Zr2ZnAl2Ni (C2/m): setting the density with the biaxial strain in the (001) plane

We want to find the biaxial strain in the (001) plane at which Zr2ZnAl2Ni (C2/m) has a density of 6.00 g/cm³, give or take 0.01 g/cm³. To find it, we run PBE calculations in CP2K. The available settings are limited to -3, -2, -1 and 0 %.

The first run, at 0 %, gives 5.86 g/cm³. Our current value is too low, and stretching a crystal usually lowers its density. The search therefore moves to -1 %, which gives 5.93 g/cm³. The last two runs, joined by a straight line, put the target at roughly -2.0 %. At -2 %, the closest setting to that, the result is 6.00 g/cm³. The result is close enough to the target, so we are done after three runs.